The aim is to find, among 10 crystals that contain europium, one with a maximum atomic spin moment of 6.80 μB within 0.01 μB. Candidates are calculated one by one using PBE+U in VASP 6.6.1. The candidates and their volume per atom, as found in earlier calculations, are as follows.

| candidate | structure | volume per atom (Å³) |
|---|---|---|
| Eu4PdGe12 | I4/mmm | 21.2 |
| EuNi4Ge2 | P4_2/mnm | 14.8 |
| Eu2Al10Os3 | P4/mbm | 17.7 |
| EuFe4Co2Ge6 | Cmcm | 14.1 |
| Eu12Pd6Ge | Im-3 | 31.8 |
| EuZnGa3 | Pm-3m | 20.7 |
| EuCu2GeSe4 | P3_121 | 24.7 |
| EuLuGa2 | Pbcm | 23.9 |
| EuFe4Ge2 | P4_2/mnm | 15.8 |
| Eu3VB7 | Cmcm | 12.8 |

Earlier results for crystals that contain europium show that those with a larger volume per atom mostly have a larger maximum atomic spin moment, and this guides the choice of the next candidate.

The search starts with Eu4PdGe12. Its maximum atomic spin moment comes out at 6.70 μB.

Since the value is too low, Eu12Pd6Ge is tried next because of its larger volume per atom of 31.8 Å³. Its result is 6.80 μB.

That matches the target within the tolerance, and the search stops.